The search covers 11 crystals that contain lead and seeks a bulk modulus of 80 GPa, within 5 GPa, using r2SCAN in VASP for one candidate after another. Earlier calculations give the formation energy of each candidate, as the following table lists.

| candidate | formation energy (eV/atom) |
|---|---|
| SrYPb6 (Fm-3m) | -0.418 |
| CsPbBr3 (cubic perovskite) | -1.592 |
| CaSnPb2 (P4/mmm) | -0.385 |
| SnPb3S4 (Cmmm) | -0.602 |
| BaZr2PbO6 (P4/mmm) | -3.181 |
| CdPbP2 (I-42d) | 0.017 |
| SrGe2PbO6 (Fm-3m) | -2.001 |
| PbF2 (fluorite) | -2.586 |
| TaPbAsO6 (P312) | -2.069 |
| BaPbO2 (P4/mmm) | -1.929 |
| Cu2PbS2 (I4/mmm) | -0.347 |

Earlier results for crystals that contain lead show that those with a higher formation energy mostly have a lower bulk modulus. This guides the choice of candidates. CaSnPb2 comes first and gives 44 GPa. Too low. A candidate with a lower formation energy follows, namely CsPbBr3 at -1.592 eV/atom, and yields 21 GPa. Contrary to the rule of thumb, the value for CsPbBr3 lies further from the target, so other factors besides the formation energy play a part. Since the value lies below the target, the search picks PbF2, whose formation energy of -2.586 eV/atom is lower. It gives 78 GPa. With this match, the search concludes after three runs.